Reaching a target minimum direct gap in SiGeO4 (P6_3) through the pressure

The task is to find the pressure that gives SiGeO4 (P6_3) a minimum direct gap of 5.38 eV within 0.01 eV. Each run is an r2SCAN calculation in VASP 6.6.1. Only 0, 3, 6, 9 and 12 GPa are available as settings for the runs.

At 0 GPa, the first calculation gives 5.20 eV.

The first result, taken at the outermost setting, was under the target. The search can only move one way from there, so 3 GPa followed, giving 5.30 eV.

Drawing a straight line through the last two results gives roughly 5.4 GPa. The next run is at 6 GPa, the nearest available setting, and gives 5.38 eV.

That is within the tolerance, so the search stops here.